Finding the pressure that gives Sc2Sb2Te3Se3 (Pm) a chosen band gap

For Sc2Sb2Te3Se3 (Pm), we search for the pressure that brings the band gap to 0.379 eV, accepting any result within 0.007 eV. All runs use LDA in GPAW 26.7.0. All calculations start from structures previously relaxed with r2SCAN+D3(BJ). Runs are available at 0, 1, 2 and 4 GPa and at no other settings.

A first calculation at 0 GPa returns 0.449 eV. With the first run at a limit of the range and its value too high, the remaining choices all lie on one side. The run at 1 GPa yields 0.409 eV. A straight line through the last two runs reaches the target at about 1.7 GPa. The nearest available setting is 2 GPa, which gives 0.374 eV. That meets the target: at 2 GPa the result is 0.374 eV, found after three runs.